Picking a crystal by its effective electron mass from crystals of four elements

Our task is to find, among 11 crystals of four elements, a crystal whose effective electron mass is 0.69 mₑ, within 0.02 mₑ. We use MS2 in VASP and calculate one candidate after another. A different method, r2SCAN, was used earlier to relax the crystal structures. Each candidate's minimum direct gap is known from earlier calculations, as shown in this table:

```
candidate            minimum direct gap (eV)
Mg2GeSnS6 (R3)                          1.71
La2YAlO6 (R-3)                          4.68
Cu4SiGeS6 (P1)                          0.75
BaSrZr2O6 (P4/mmm)                      3.87
Lu2YAlO6 (R-3)                          4.20
KNaBeF4 (P6_3)                          6.78
Cs2Cd2Br3Cl3 (Pmm2)                     1.56
AlGa2SbAs2 (Cm)                         0.96
Cs2Sn2Br3Cl3 (Pmm2)                     0.98
Zn2SiGeP4 (Pc)                          1.72
RbSn2N3O12 (R-3)                        3.22
```

Earlier results tell us something useful about crystals of four elements: when the minimum direct gap is larger, the effective electron mass is mostly larger as well. This guides which candidate we pick. First we calculate Cu4SiGeS6 and get an effective electron mass of 0.21 mₑ. That is too low, so next we try a crystal with a larger minimum direct gap: Zn2SiGeP4, whose minimum direct gap is 1.72 eV. It gives 0.44 mₑ. With a straight line through the last two results, the target should be at a minimum direct gap of about 2.77 eV. Nearest to that among the rest is RbSn2N3O12, at 3.22 eV, which gives 0.68 mₑ. We have found our crystal, so the search is finished.